Which of the 9 crystals of three elements has an effective hole mass within 0.03 mₑ of 0.18 mₑ? I calculated the candidates in turn with GLLB-SC, using GPAW. Structural relaxation was carried out separately, with PBE, prior to these calculations. From earlier calculations, the minimum direct gap is already available for all candidates:

```
candidate,minimum direct gap (eV)
AlIn2As3 (I-4m2),0.66
Mg3Cd5Te8 (Amm2),2.16
ZnBeS2 (P3m1),4.88
KBrO3 (R3m),6.11
Al7GaN8 (P3m1),5.30
CaPbTe2 (P4/mmm),1.81
ZnIn2Se4 (I-42m),1.76
Si4GeC5 (Cm),3.12
Pb2TeS (Pm),1.23
```

For crystals of three elements, previous results indicate that the minimum direct gap and the effective hole mass tend to rise together: where the minimum direct gap is larger, the effective hole mass is mostly larger as well. This informs the order of candidates.

For the first candidate, ZnBeS2, the effective hole mass comes out as 0.61 mₑ. The value is too high. Moving to a smaller minimum direct gap, the next candidate was Si4GeC5, with 3.12 eV, and it gave 0.58 mₑ. That is too high, so the next candidate should have a smaller minimum direct gap: CaPbTe2, at 1.81 eV. It gave 0.16 mₑ. The result agrees with 0.18 mₑ, which identifies this crystal as the one sought.